## A crystal with a target density of states near the Fermi level among sheets that contain manganese

The question is which of 11 sheets that contain manganese has a density of states near the Fermi level within 0.02 states/eV per atom of 0.54 states/eV per atom. Calculations with rev-vdW-DF2 in VASP 6.6.1 are made for one candidate after another. The table below lists the mean nearest-neighbour distance for each candidate. The values come from earlier calculations.

```
candidate            form  mean nearest-neighbour distance (Å)
MnCrP2S6     single layer                               2.1499
TiMnSe3      single layer                               2.5354
MnNiTe2          3 layers                               2.5599
MnFeSe2          2 layers                               2.3557
MnFeTe2          2 layers                               2.5721
MnGa2S4      single layer                               2.3174
TiMnS2Br2    single layer                               2.4757
MnOF         single layer                               1.8972
MnSeS            2 layers                               2.3604
MnGe2Te4         2 layers                               2.7529
Mn2As3P2Cl3  single layer                               2.3985
```

Earlier results for sheets that contain manganese point to a relation between mean nearest-neighbour distance and density of states near the Fermi level. A larger mean nearest-neighbour distance mostly comes with a higher density of states near the Fermi level. The search is guided by this relation.

1. The first candidate, MnNiTe2, gives 0.49 states/eV per atom.
2. Since the result is too low, MnFeTe2 is chosen next for its larger mean nearest-neighbour distance of 2.5721 Å. It yields 0.55 states/eV per atom.

The target was 0.54 states/eV per atom, and this result lies within the tolerance. This crystal is therefore the one that was sought.